Among 14 crystals that contain bismuth, we look for one whose Young's modulus lies within 4 GPa of 177 GPa. The calculations use MACE 0.3.16 at the MACE-MPA-0+D3(BJ) level, one candidate at a time.

Earlier calculations give the following values of volume per atom for the candidates.

```
candidate            volume per atom (Å³)
Ca2TaBiO6 (C2/m)                     14.1
Bi2Sb2Te3Se3 (Pm)                    30.1
TiPbBi2O6 (R3)                       15.1
Bi2Te2Se (R3m)                       32.1
CdBiBrO2 (P2_1/m)                    20.1
BaSrBi4O12 (P2/m)                    17.2
BiSb3Te6 (Pm)                        32.2
LuBiS2O (P4/nmm)                     20.6
Li2NbBiO6 (R-3)                      11.6
La4Pt4BiSb3 (P-43m)                  25.9
BiSb3Te3Se3 (Cm)                     29.4
La4Pt4Bi3Sb (P-43m)                  26.6
Bi4Se3SCl4 (Pm)                      27.5
Bi4Sb4Te5SeS6 (Pm)                   28.2
```

Earlier results for crystals that contain bismuth show that those with a larger volume per atom mostly have a lower Young's modulus, and this guides the choice of the next candidate.

The first candidate is BaSrBi4O12, with a calculated Young's modulus of 72 GPa. The last result is short of the target, so the search moves to Li2NbBiO6, which has a smaller volume per atom (11.6 Å³). It returns 176 GPa. With this result inside the tolerance, the crystal sought has been found.